# Tuning the mean nearest-neighbour distance of Al2Ga2SbAs2P (Aem2) by biaxial strain in the (010) plane

Calculations with PBEsol, run in VASP, were set up to find the biaxial strain in the (010) plane at which the mean nearest-neighbour distance of Al2Ga2SbAs2P (Aem2) reached 2.42 Å, give or take 0.01 Å. Only a fixed set of settings was available for the simulations: -4.5, -3, -1.5 and 0 %.

At 0 %, the starting point, the result was 2.44 Å. With the current value too high, the search drew on a basic fact: stretching a crystal usually moves its atoms apart. Following it, the next run was made at −1.5 % and gave 2.42 Å. This result fell within the tolerance, so no further runs were needed. In all, the search took two runs.